At which strain along [100] under uniaxial stress does the maximum zone-centre phonon frequency without LO shift of SiO2 (rutile) reach 1171.3 cm⁻¹, within 1.0 cm⁻¹? We answer this with BKS calculations in LAMMPS 22 Jul 2025. Only the settings -1.6, -0.8, 0, +0.8 and +1.6 % are available for runs.

At 0 %, the calculation gives 1165.3 cm⁻¹. The value is too low. With a single point the direction is unclear, so we try −0.8 %, which gives 1171.0 cm⁻¹. This meets the target of 1171.3 cm⁻¹ within tolerance, and the search ends after two runs in total.